It is to be determined at which strain along [100] under uniaxial stress the density of ZrHfTiN3 (Imm2) is 8.896 g/cm³, with a tolerance of 0.007 g/cm³. r2SCAN calculations in the unnamed code are used for this. For this question, results can be obtained at -1.6, -0.8, 0, +0.8 and +1.6 % only.

A first run was made at 0 %, giving 8.933 g/cm³.

It is known that stretching a crystal usually lowers its density. As the current value is too high, +1.6 % is chosen for the next run, and a value of 8.861 g/cm³ is obtained.

Drawing a straight line through the last two results gives about +0.82 % for the target. At +0.8 %, the nearest setting available, 8.897 g/cm³ was found.

This agrees with the target of 8.896 g/cm³ within the tolerance. The search is therefore completed, after three runs.